Calculations with PBEsol in Quantum ESPRESSO were used to find the pressure at which PbTiO3 (P4mm) has a density of 8.8 g/cm³, within 0.1 g/cm³. Only the settings 0, 4, 8 and 12 GPa can be computed.

At 0 GPa, the first calculation gave 8.0 g/cm³. So far the result is too low. It is known that pressure raises the density. The search therefore moves to 8 GPa. There the value is 8.6 g/cm³. A linear estimate from the last two runs places the target near 10.7 GPa. We used the nearest available setting, 12 GPa, and obtained 8.8 g/cm³. The target of 8.8 g/cm³ was met at 12 GPa, with 8.8 g/cm³, after three runs.